At which biaxial strain in the (001) plane does the mean nearest-neighbour distance of Si2GeSn (P-4m2) reach 2.4853 Å, within 0.0020 Å? Calculations with PBEsol in VASP 6.6.1 answer this. We are restricted to the settings -2, -1, 0, +1 and +2 %, since these are the only ones for which calculations can be run.

Starting at -1 %, we find 2.4579 Å. The value so far is too low. Since stretching a crystal usually moves its atoms apart, the next setting lies on the side that corrects this, and it is 0 %. It gives 2.4684 Å. A straight line through the last two points meets the target at about +1.6 %. The nearest available setting, +2 %, yields 2.4893 Å. The target thus lies between the results at 0 % and +2 %, so the next run is made at +1 %, between the two. It gives 2.4789 Å. The search ends without a setting that meets the tolerance. The neighbouring settings +1 % and +2 % give results on either side of 2.4853 Å, and of these +2 % comes closest, with 2.4893 Å. Interpolating linearly between them places the target at about +1.6 %.

It is useful to see the whole sequence at once, and the table below gives each run in the order in which it was made.

```
strain (%)  mean nearest-neighbour distance (Å)
-1                                       2.4579
0                                        2.4684
2                                        2.4893
1                                        2.4789
```